## The share of Ge replaced by Sn at which GeC (single layer) reaches the wanted band gap

The band gap of GeC (single layer) should come to 1.528 eV, within 0.070 eV. I searched for the share of Ge replaced by Sn that does this, using PBEsol in GPAW. Keep in mind that the settings are limited to 0, 25, 50, 75 and 100 %.

The starting point was 0 %, which gave 2.092 eV. The value from the first run was too high, and that run already used an extreme setting. So the search can only go one way. 25 % comes next and gives 2.076 eV. The step helped but fell short. So I went further, to 50 %. That gave 1.715 eV. The value moved the right way but didn't get there. So I pushed on to 100 %, which gave 1.148 eV. A linear estimate from the last two runs puts the target near 66 %. I used 75 %, the closest setting available. The result was 1.360 eV. 50 % and 75 % are neighbours among the settings. The target of 1.528 eV lies between their results, but neither is within the tolerance. The closest is 75 %, with 1.360 eV. A straight line between the two reaches the target at about 63 %.